From 11 crystals that contain indium, a crystal with a maximum zone-centre phonon frequency without LO shift of 178.9 cm⁻¹, within 10.0 cm⁻¹, was sought. Each candidate was calculated individually with SevenNet-l3i5 in SevenNet 0.13.0. Values of the bulk modulus from earlier calculations are given for all candidates in the table that follows.

\begin{tabular}{lr}
\hline
candidate & bulk modulus (GPa) \\
\hline
Al2InAsP2 (P3m1) & 61.92 \\
Al2GaInO6 (Cm) & 153.98 \\
InAs (wurtzite) & 49.94 \\
GaIn2BiO6 (R3) & 145.30 \\
InNiAg2Au (R3m) & 105.44 \\
AlIn3Bi2P2 (R3m) & 40.41 \\
Ga2In3As5 (C2) & 52.39 \\
Ga4InSb5 (Cm) & 26.77 \\
Al2In2Sb3P (Pmm2) & 47.15 \\
Al2In2Sb3As (Pmm2) & 44.74 \\
GaInCd2O5 (P6\_3/mmc) & 130.03 \\
\hline
\end{tabular}

For crystals that contain indium, previous results indicated that a higher bulk modulus was mostly accompanied by a higher maximum zone-centre phonon frequency without LO shift. This trend was used to choose the next candidate.

The initial candidate, AlIn3Bi2P2, gave a maximum zone-centre phonon frequency without LO shift of 311.2 cm⁻¹. The next candidate, Ga4InSb5, was chosen for its lower bulk modulus of 26.77 GPa, because the previous value was too high. It gave 181.4 cm⁻¹. This crystal met the requirement, and the search ended after two runs.